**Exercise: finding a wanted density among crystals of space group R3**

There are 11 candidates, all of them crystals of space group R3. We want one with a density of 6.18 g/cm³, accurate to 0.10 g/cm³. The calculations use RPBE, run in VASP 6.6.1. Each candidate's mean atomic mass is given below. These values are known before the search begins.

| candidate | mean atomic mass (u) |
|---|---|
| ScFe2BiO6 | 46 |
| InFe2BiO6 | 53 |
| LaFe2BiO6 | 56 |
| Ti2FeRuO6 | 35 |
| AlFe2BiO6 | 44 |
| TiNi4Si3 | 46 |
| Si6GeC | 32 |
| Ni4Si3Sn | 55 |
| Ni4PtSi3 | 64 |
| FeRuBi2O6 | 67 |
| Ni4Si3Ge | 49 |

Earlier results give us a guide for crystals of space group R3. The mean atomic mass and the density mostly rise together in them. So a higher mean atomic mass points to a higher density.

1. The search begins with InFe2BiO6, which gives 6.99 g/cm³.
2. The last result lies above the target. We pick ScFe2BiO6, since its mean atomic mass of 46 u is lower. Its result is 6.22 g/cm³.

The result agrees with the target 6.18 g/cm³ within the tolerance. The search ends with this crystal after two runs.